UPET 0.3.1 calculations with PET-MAD-S 1.6 guide the search. The target is a density of 2.737 g/cm³ for Sc3Al3Ga2P8 (Cmm2), within 0.004 g/cm³. We vary the biaxial strain in the (001) plane. Only a fixed set of settings is available: -1.6, -0.8, 0, +0.8 and +1.6 %.

The search starts at 0 %, with a result of 2.775 g/cm³. Here stretching a crystal usually lowers its density. Our result is too high, so +0.8 % is the sensible next step. It yields 2.756 g/cm³. We draw a straight line through the last two results. It hits the target near +1.60 %. We run at +1.6 %, the closest setting, and get 2.738 g/cm³. The result is within the tolerance, so no further run is needed.